Calculations with PBEsol in Quantum ESPRESSO are used to find at which strain along [0001] under uniaxial stress the volume per atom of MnCdTeSe (R3m) comes to 28.895 Å³, within 0.020 Å³. Runs are possible only at -1, 0, +1 and +2 %.

The search begins at 0 %, which gives 29.010 Å³.

The current result is too high. It is known that stretching a crystal usually gives it more volume. This points to −1 %, which gives 28.889 Å³.

This is within the tolerance, so the search ends.